RbBr (rock salt): the pressure is sought at which the volume per atom equals 37.9 Å³ within 0.3 Å³. Runs use MACE-MPA-0+D3(BJ) in MACE 0.3.16. Runs are available only at 0, 1, 2, 3 and 4 GPa.

The search begins at 0 GPa, with a result of 40.4 Å³. The result so far is too high, and pressure lowers the volume per atom. This points to 1 GPa, which gives 37.7 Å³. The result lies within tolerance. Total: two runs.